## The electron affinity of films that contain tin: a targeted search

The question addressed here is which of 14 films that contain tin reaches an electron affinity of 6.444 eV, allowing a deviation of 0.100 eV. Candidates were calculated singly with LAK in VASP 6.6.1. The crystal structures used here had previously been relaxed with PBE. The band gap of each candidate is known from earlier calculations and is listed in the table below.

```
candidate         crystal structure                    film  band gap (eV)
Ge2Sn2Te3Se(010)                 Cm                  10.8 Å          0.761
ZnSn2O5(001)                   Cmcm                   5.2 Å          0.361
Sn3N4(0001)                  P6_3/m                   3.5 Å          1.440
ZrSnO4(001)                I4_1/amd                   3.4 Å          0.932
SnS(010)                       Pnma                   8.0 Å          1.405
Mg2TiSnO6(0001)                   –  9 Å, Sn at the surface          2.541
ZnSnO3(100)                    C2/m                  18.9 Å          1.177
SnO2(001)                  I4_1/amd                  10.4 Å          0.263
SnPbTeSe(11-20)                 R3m                   6.7 Å          0.546
Cs2SnI6(111)                  Fm-3m                  20.9 Å          0.849
SnPb2Se2S(11-20)               P3m1                   8.6 Å          1.310
MgSn2O3(010)                 P2_1/m                   4.0 Å          2.826
Ge5Sn(110)                     C2/m         7.9 Å, H-capped          1.810
CdSnO3(001)                    Pnma                   5.6 Å          1.286
```

Within films that contain tin, the band gap and the electron affinity have mostly moved in opposite directions in earlier results, those with a larger band gap having a smaller electron affinity. The next candidate is chosen accordingly.

A first calculation on Mg2TiSnO6(0001) yields 3.424 eV.

The next candidate is Ge2Sn2Te3Se(010), selected for its smaller band gap of 0.761 eV, since the previous value was too low. Its result is 3.938 eV.

The value lies below the target. SnO2(001), whose band gap is smaller at 0.263 eV, is therefore calculated next and gives 6.381 eV.

This is the crystal that was looked for, and the search concludes after three runs.